Pressure as a route to a target volume per atom in Cu3Ag3Sn2 (Pmm2)

This search looks for the pressure at which the volume per atom of Cu3Ag3Sn2 (Pmm2) equals 15.8 Å³, to within 0.1 Å³. All runs are done with PBEsol in VASP 6.6.1. Only 0, 2.5, 5 and 10 GPa are possible as settings for the runs.

The search starts at 10 GPa. The result is 15.0 Å³.

So far the result is too low. It is known that pressure lowers the volume per atom. This points to 2.5 GPa as the next setting, which gives 15.8 Å³.

This result is close enough to the target, so no further run is needed.